Looking for the pressure that gives Ta2O5 (I4/mmm) the wanted band gap

Task: tune the pressure until Ta2O5 (I4/mmm) has a band gap of 1.725 eV, within 0.006 eV. All runs are WC in ABINIT. The crystal structures were relaxed beforehand with PBEsol. The available settings are limited to 0, 2, 4 and 6 GPa, and the answer must be sought among these.

The first run, at 0 GPa, gives 1.612 eV. First run was at the edge of the available settings, and the value fell short. That leaves only settings on one side to try. Running 2 GPa next: 1.648 eV. Going by a linear estimate, about 6.3 GPa. The nearest setting is 6 GPa, giving 1.726 eV. That matches 1.725 eV within the tolerance. Search finished.